### Screening of crystals that contain aluminium for a wanted Debye temperature

The search concerns 13 crystals that contain aluminium, of which one with a Debye temperature of 311.5 K (within 20.0 K) is wanted. Each Debye temperature is calculated separately with PBEsol in VASP. Known values of the mean atomic mass are given for all candidates in the following table.

```
candidate   structure  mean atomic mass (u)
CaLaTiAlO6      F-43m                    35
ZrTa3Al2C2       P3m1                    89
Al2CuAgS4         I-4                    44
GaAlN2         P4/mmm                    31
Al2Au       CdI2 type                    84
ScAlGaInO6         Cm                    35
AlIn3As4        I-42m                    84
MnAl2        fluorite                    36
TaAlCo2        P4/mmm                    81
Al5As3P2        I-4m2                    42
YScAl2O6        P-3m1                    28
Al2Si2O7        Fd-3m                    20
Al3Bi2As         P3m1                    96
```

Among crystals that contain aluminium, a lower Debye temperature is mostly seen where the mean atomic mass is higher, according to earlier results. This guides the selection.

For Al3Bi2As, taken first, the Debye temperature is found to be 231.3 K. This is too low, so a crystal with a lower mean atomic mass is taken next: Al2Au, with 84 u. It gives 303.3 K. With this result, the search is concluded. This crystal meets the target.